We look for the pressure that brings the minimum direct gap of LuTaO4 (P-4m2) to 2.619 eV (tolerance 0.006 eV), calculating with PBEsol in CP2K. Before these calculations, all structures had been relaxed with PBE. The calculations can be run at 0, 5, 10, 15 and 20 GPa and at no other settings.

The first run, at 5 GPa, gives 2.632 eV. The result lies above the target. To find the direction, a second run at 15 GPa follows, giving 2.601 eV. A straight line through the last two runs reaches the target at about 9.2 GPa. The nearest available setting is 10 GPa, which gives 2.618 eV. This matches the target of 2.619 eV within tolerance. The search stops after three runs.